To find which of 12 films that contain hydrogen reaches an ionisation energy of 3.8 eV (within 0.1 eV), I ran PBE in CP2K on one candidate after another. Here is the band gap for each candidate, taken from earlier calculations:

| candidate | crystal structure | film | band gap (eV) |
|---|---|---|---|
| Rb2KScH6(110) | Fm-3m | 6.5 Å | 3.025 |
| SrCaH4(010) | – | 14 Å, H at the surface | 2.954 |
| Ca2OsH6(111) | Fm-3m | 16.5 Å | 2.678 |
| Cd3H2F4(111) | – | 10 Å, H at the surface | 2.257 |
| Cs2HF(11-20) | R-3m | 8.8 Å | 2.356 |
| Sr2Ca2H7F(010) | – | 14 Å, F at the surface | 3.061 |
| Li2HIO(001) | Pnma | 6.6 Å | 3.976 |
| NaH(001) | rock salt | 7.2 Å | 3.354 |
| Sr2Ca2H7Cl(010) | – | 14 Å, Cl at the surface | 3.226 |
| Mg2Zn2HF7(100) | – | 13 Å, H at the surface | 2.274 |
| Ca2HN(11-20) | P-3m1 | 3.5 Å | 0.576 |
| LaH3(110) | Fm-3m | 9.8 Å | 0.368 |

Earlier results for films that contain hydrogen suggest that the ionisation energy is mostly higher when the band gap is larger. That guided my choice.

The first run, on Sr2Ca2H7F(010), gives 4.0 eV. With the value too high, the next candidate is SrCaH4(010), with a smaller band gap (2.954 eV). It yields 3.8 eV. So this crystal is the answer, after two runs.